PBEsol calculations in VASP 6.6.1 are run on 8 films with (001) faces, one at a time, until one shows an ionisation energy of 3.795 eV within 0.100 eV. Each candidate's mean nearest-neighbour distance is already available from earlier calculations, as shown here.

| candidate | crystal structure | film | mean nearest-neighbour distance (Å) |
|---|---|---|---|
| ZnO(001) | rock salt | 17.1 Å | 2.13 |
| KHgSe(001) | C2/m | 21.7 Å | 2.93 |
| SnO2(001) | Fd-3m | 4.5 Å | 2.05 |
| LiAlO2(001) | P4_12_12 | 11.0 Å | 1.77 |
| ScInN2(001) | I4_1/amd | 4.5 Å | 2.19 |
| AgReO4(001) | I4_1/a | 11.3 Å | 1.87 |
| PbTe(001) | – | 10 Å, Pb at the surface | 3.13 |
| Ba2PbSe3(001) | – | 9 Å, Ba at the surface | 3.09 |

Earlier results for films with (001) faces show that those with a larger mean nearest-neighbour distance mostly have a lower ionisation energy. This guides the choice.

For SnO2(001), the first candidate, the calculated ionisation energy is 6.449 eV. Since the value exceeds the target, we pick Ba2PbSe3(001), with a larger mean nearest-neighbour distance of 3.09 Å. Its result is 3.777 eV. This crystal is the one that was looked for, so the search ends after two runs.